Task: among 8 crystals of space group Cm, identify one whose band gap is 4.732 eV to within 0.100 eV. The band gap is obtained with rSCAN calculations in GPAW, one crystal at a time. All structures were first relaxed using PBEsol. Each candidate's mean atomic mass is already available and is listed here.

```
candidate  mean atomic mass (u)
In4SbAs2P                 95.23
KLaC2O6                   29.80
Ga4SbAs2P                 72.68
Al3InB2P6                 33.60
AlGaIn2O6                 42.23
Ga8AsP7                   53.10
Ge4As2IBr                 80.90
Al4SbAs2P                 51.31
```

Among crystals of space group Cm, a higher mean atomic mass has mostly gone with a smaller band gap in earlier results, and we use this to choose.

Starting with Ga8AsP7, the calculated band gap is 0.928 eV.

Too low, so Al3InB2P6 is tried next, with its lower mean atomic mass of 33.60 u. Result: 0.600 eV.

Al3InB2P6 does not follow the rule of thumb: its result lies further from the target. Other factors besides the mean atomic mass matter, and we continue. Since the value falls short of the target, we choose a lower mean atomic mass: KLaC2O6 (29.80 u), which gives 4.665 eV.

That matches the target within the tolerance, and the search is complete after three runs.